Goal: find among 13 crystals of four elements one with a maximum zone-centre phonon frequency without LO shift of 352 cm⁻¹ within 20 cm⁻¹. Candidates are calculated one after another using r2SCAN in VASP 6.6.1. The following table gives the mean nearest-neighbour distance of each candidate. All values come from earlier calculations.

```
candidate           mean nearest-neighbour distance (Å)
Ba2NiMoO6 (Fm-3m)                                 2.131
Al2In2Sb3As (Pmm2)                                2.658
MgPb2Se2S (P-3m1)                                 2.882
Ba2TaAlO6 (Fm-3m)                                 2.147
MgTiGaIr (F-43m)                                  2.686
CaAlAsO (P6_3mc)                                  2.078
AlGa2Cu3O6 (C2/m)                                 1.885
KHfPBr2 (P-6m2)                                   2.727
Sc2GaInSe6 (P-3m1)                                2.655
SrLaAlO4 (I4mm)                                   2.088
AlCuSeS (R3m)                                     2.264
Ca3Ag3AsP2 (P-6)                                  2.774
Ca2TiSnO6 (Pmm2)                                  2.026
```

Among crystals of four elements, a larger mean nearest-neighbour distance mostly goes with a lower maximum zone-centre phonon frequency without LO shift. This is known from earlier results. The search uses it to pick candidates. The first candidate is Ca2TiSnO6. Its maximum zone-centre phonon frequency without LO shift comes out as 804 cm⁻¹. That is too high. Next comes a crystal with a larger mean nearest-neighbour distance: MgTiGaIr, at 2.686 Å. It gives 341 cm⁻¹. The target was 352 cm⁻¹. This crystal meets it. No further candidates are needed.